The question addressed here is what biaxial strain in the (0001) plane gives CaSnPbCl6 (P312) a minimum direct gap of 2.99 eV, to within 0.02 eV. Each step is a calculation with PBE, carried out in CP2K 2026.2. The crystal structures had been relaxed beforehand with PBEsol, not with the method used for these calculations. The available settings are limited to -2.4, -1.2, 0, +1.2 and +2.4 %.

Starting at 0 %, the value obtained is 2.96 eV. Too low so far. To establish the direction, a second point is taken at −2.4 %, which yields 3.13 eV. The target lies between the results at −2.4 % and 0 %, so −1.2 %, between the two, is tried next. It gives 3.04 eV. The settings −1.2 % and 0 % are adjacent, and their results bracket 2.99 eV. Neither is close enough, so no setting is accepted. The nearest result is 2.96 eV, from 0 %, and a straight line between the two points crosses the target at about −0.5 %.